Problem: at which biaxial strain in the (001) plane does the band gap of ZrHfSi2Ge4O16 (C2/m) reach 3.719 eV, within 0.008 eV? I answer this with HSE06@PBE calculations in GPAW 26.7.0. All structures were first relaxed with PBEsol, and I used them as they were. For the calculations, I am limited to -2.25, -1.5, -0.75 and 0 %.

My first calculation is at -2.25 %, and the result is 3.828 eV.

Starting from the extreme setting gave a value that is too high, so I move inward to -1.5 %. The result is 3.773 eV.

From the last two points, a straight line gives roughly -0.76 %. The closest setting I can use is -0.75 %, and it gives 3.723 eV.

I am now within the tolerance of the target and stop after three runs.